# Finding the pressure that gives MgSc2GeO6 (P2_1/c) a chosen volume per atom

The aim here is a volume per atom of 9.67 Å³ for MgSc2GeO6 (P2_1/c), to within 0.04 Å³, by adjusting the pressure. Each trial is a calculation with rigid-ion Morse in LAMMPS. Only the following settings can be computed: 0, 5, 10 and 15 GPa.

At 0 GPa, the starting point, the result is 10.43 Å³. The value so far is too high. Since pressure lowers the volume per atom, the next setting to try is 5 GPa, on the side this points to. It gives 10.13 Å³. If the result changed in a straight line, the target would lie at about 12.7 GPa. The run at 15 GPa, the nearest available setting, gives 9.66 Å³. The target of 9.67 Å³ has now been reached closely enough, and the search finishes after three runs.

Taken together, the runs described above look like this, listed in the order they were performed.

| pressure (GPa) | volume per atom (Å³) |
|---|---|
| 0 | 10.43 |
| 5 | 10.13 |
| 15 | 9.66 |